# Pressure of Cu (diamond) as a function of volume per atom

I wanted to know at which volume per atom the pressure of Cu (diamond) reaches 9 GPa, within 1 GPa. I answered this with calculations using BLYP in VASP 6.6.1. Calculations are possible at 18.005, 18.824, 19.642, 20.46, 21.279, 22.097 and 22.916 Å³ only, and at no other setting.

My first run was at 18.824 Å³, and the result is 5 GPa. So far the value is too low. Since a smaller volume means a higher pressure, I moved to 18.005 Å³, which gives 8 GPa. I accepted this value, since it lies within the tolerance, and made no further runs.